### Finding a crystal with a chosen electronic permittivity among crystals that contain magnesium

Calculations with PBEsol in the unnamed plane-wave code are used to find, among 11 crystals that contain magnesium, one whose electronic permittivity is 4.14 within 0.10. Candidates are taken one at a time. Earlier calculations provide the minimum direct gap of every candidate, as listed in the following table.

| candidate | structure | minimum direct gap (eV) |
|---|---|---|
| NaMgF3 | cubic perovskite | 6.446 |
| MgBe2N2 | P-3m1 | 5.033 |
| Mg3P2 | P-3m1 | 1.757 |
| MgZn4S5 | I-4m2 | 2.245 |
| Mg4ClF7 | Pm | 4.304 |
| Mg3ZnO4 | Pm-3m | 3.371 |
| La2MgTiO6 | R-3 | 3.345 |
| MgTa2O6 | C2/m | 4.488 |
| RbMgF3 | cubic perovskite | 7.306 |
| Mg4Se3S | P-6m2 | 2.172 |
| MgSb2O6 | C2/m | 1.396 |

The choice is guided by earlier results for crystals that contain magnesium: within that group, those with a larger minimum direct gap mostly show a lower electronic permittivity. For La2MgTiO6, the first candidate, the electronic permittivity comes out at 5.32. Since the result exceeds the target, MgTa2O6 is chosen next for its larger minimum direct gap of 4.488 eV. Its value is 4.16. The crystal sought has therefore been found, after two runs.